Here the question is which of 10 crystals of space group C2 that contain selenium has a mean nearest-neighbour distance of 2.45 Å, within 0.02 Å. To answer it, I calculate the mean nearest-neighbour distance with PBEsol in VASP, one crystal at a time.

I do not need to calculate the mean atomic mass. It is known for all candidates and listed here.

| candidate | mean atomic mass (u) |
|---|---|
| CdCu2SnSe2S2 | 73 |
| AlIn3Ag4Se8 | 90 |
| Ge2SeS3 | 53 |
| Bi4Te3Se3 | 146 |
| AlGaCu2Se2O2 | 52 |
| Sn2SeS3 | 69 |
| Si2SeS3 | 39 |
| Te2Se | 111 |
| Cd2Cu3AgSn2Se8 | 87 |
| Al3GaAg4Te4Se4 | 88 |

For crystals of space group C2 that contain selenium, earlier results suggest that the mean nearest-neighbour distance is mostly larger where the mean atomic mass is higher. I let this guide the search.

1. My first calculation is for Bi4Te3Se3, and it gives 2.85 Å.
2. The result lies above the target. Next I take Al3GaAg4Te4Se4, with a lower mean atomic mass of 88 u, and obtain 2.53 Å.
3. From the last two results, a straight line suggests a mean atomic mass near 74 u. I take CdCu2SnSe2S2, the nearest of those left at 73 u, and obtain 2.36 Å.
4. A linear estimate based on the last two results points to a mean atomic mass of about 81 u. With 87 u, Cd2Cu3AgSn2Se8 is the closest candidate left. It gives 2.46 Å.

The search ends with Cd2Cu3AgSn2Se8, whose value of 2.46 Å meets the target of 2.45 Å.